The aim was to find the thickness of a film with (0001) faces at which the mean nearest-neighbour distance of LiNbO3 (R-3) reached 1.9160 Å within 0.0010 Å. This was determined from MACE-MPA-0+D3(BJ) calculations in MACE. The grid of settings comprised 4.7, 9.5, 14.2 and 18.9 Å only.

The initial setting was 14.2 Å, giving 1.9401 Å. The result exceeded the target. With only one point available, the direction of change was unknown, and a further run at 18.9 Å gave 1.9432 Å. The last step had moved in the wrong direction, so the next run was made on the other side, at 9.5 Å. It gave 1.9333 Å. Since the previous step was in the correct direction but too small, a run at 4.7 Å, further along, was carried out. It yielded 1.9161 Å. This was within the tolerance, and the search ended.